For TaWN2 (P3m1), the biaxial strain in the (11-20) plane is varied until the mean nearest-neighbour distance is within 0.0020 Å of 1.9885 Å. All runs use PBE in VASP. No runs are provided outside the set 0, +1, +2 and +3 %.

At +2 %, the first calculation yields 2.0016 Å. Value so far: too high. Physically, stretching a crystal usually moves its atoms apart. The search therefore moves to 0 %, with the result 1.9776 Å.

From the last two points, a straight line predicts the target at about +0.9 %. Running at +1 %, the nearest available value, gives 1.9885 Å. This is within the tolerance, and the search ends.

Table of runs, in the order performed:

| strain (%) | mean nearest-neighbour distance (Å) |
|---|---|
| 2 | 2.0016 |
| 0 | 1.9776 |
| 1 | 1.9885 |